At which share of N replaced by C does the lattice parameter a of TiNb3N4 (Imm2) reach 2.938 Å, within 0.002 Å? Calculations with r2SCAN in the unnamed code answer this. Calculations can be done at 0, 5, 12.5 and 25 % and at no other setting.

The first value, obtained at 25 %, is 2.967 Å. A value that is too high at the outermost setting leaves a single direction open. The search therefore continues with 5 % and obtains 2.944 Å. The direction was right, but the step was too short. A run further on, at 0 %, gives 2.937 Å. The result lies close enough to 2.938 Å, so the search stops after three runs. Between the runs, an interpolation gives about 0.71 % as the setting for exactly 2.938 Å.